Screening crystals that contain silver for a specified effective electron mass

The aim here is to identify, among 11 crystals that contain silver, a crystal whose effective electron mass equals 0.53 mₑ within 0.01 mₑ. Candidates are calculated one after another with PBEsol in VASP 6.6.1. Previous calculations supply the following values of the minimum direct gap for the candidates.

| candidate | structure | minimum direct gap (eV) |
|---|---|---|
| LaAlAg2O4 | C2/m | 1.72 |
| MgCuAgSiS4 | I-4 | 1.46 |
| GaInAg2O4 | P2/m | 0.42 |
| LiAl2AgO4 | P-6m2 | 3.12 |
| AlCdAgTe3 | Cm | 0.45 |
| CsRbAgAsCl6 | F-43m | 2.23 |
| CsKInAgCl6 | P4/nmm | 0.77 |
| Ag2SnCl6 | Fm-3m | 1.51 |
| SrAg4Se2I2 | P4/mmm | 0.90 |
| AlAgTeS | I2_12_12_1 | 1.06 |
| Ag4SiGeS6 | P1 | 0.70 |

The choice is guided by a trend in earlier results for crystals that contain silver: those with a larger minimum direct gap mostly show a larger effective electron mass.

CsRbAgAsCl6 is calculated first and gives 0.33 mₑ.

Being too low, this value points to a crystal with a larger minimum direct gap. LiAl2AgO4, with 3.12 eV, is calculated next and gives 0.53 mₑ.

This crystal thus satisfies the criterion, and the search ends here.